Finding the strain along [0001] under uniaxial stress that gives ZnO (wurtzite) the wanted minimum direct gap

Using LDA in SIESTA, I search for the strain along [0001] under uniaxial stress at which the minimum direct gap of ZnO (wurtzite) equals 1.05 eV, within 0.01 eV. The settings at which I am able to carry out runs are -1.5, 0, +1.5 and +3 %.

I start with a run at 0 % and obtain 1.02 eV. This falls short of the target. To learn which way the value moves, I need a second run, and at +1.5 % I get 0.98 eV. If I draw a straight line through the last two results, it meets the target near -1.1 %. I run the closest available setting, -1.5 %, and obtain 1.06 eV. That meets the tolerance, and the search is complete.